Sought here is the biaxial strain in the (001) plane at which TaNb2VO10 (Pm) attains a volume per atom of 17.25 Å³, within 0.04 Å³, as calculated with PBE in Quantum ESPRESSO. Calculations can only be run at -1.5, -0.75, 0, +0.75 and +1.5 %.

The search begins at 0 %, which gives 16.89 Å³. So far the value is too low. Since stretching a crystal usually gives it more volume, the next setting lies on the side that corrects this, and +0.75 % gives 17.09 Å³. Drawing a straight line through the last two results puts the target near +1.35 %, so the next run is at +1.5 %. It gives 17.27 Å³. That is close enough to 17.25 Å³, so the search stops after three runs.

In the table that follows, each run is given in the order in which it was performed.

```
strain (%)  volume per atom (Å³)
0                          16.89
0.75                       17.09
1.5                        17.27
```